Which of 9 crystals of two elements had a minimum direct gap of 2.66 eV, to within 0.20 eV, was determined by calculating one candidate at a time with revPBE in ABINIT. The candidates and their known values of mean atomic mass were as follows.

| candidate | structure | mean atomic mass (u) |
|---|---|---|
| GaP | zinc blende | 50.35 |
| Li2S | antifluorite | 15.31 |
| SiO2 | I4_1/amd | 20.03 |
| SiC | zinc blende | 20.05 |
| SnO2 | Fd-3m | 50.24 |
| SiO2 | Fd-3m | 20.03 |
| ZrO2 | P4_2/nmc | 41.07 |
| GeO2 | Fd-3m | 34.88 |
| ZnSe | zinc blende | 72.18 |

Among crystals of two elements, a higher mean atomic mass had mostly gone with a smaller minimum direct gap in earlier results, and the candidates were chosen accordingly. The first candidate, SnO2, gave a minimum direct gap of 1.28 eV. The value lay below the target. GeO2, with a lower mean atomic mass of 34.88 u, was calculated next and gave 2.62 eV. This crystal was the one sought, and no further candidates were examined.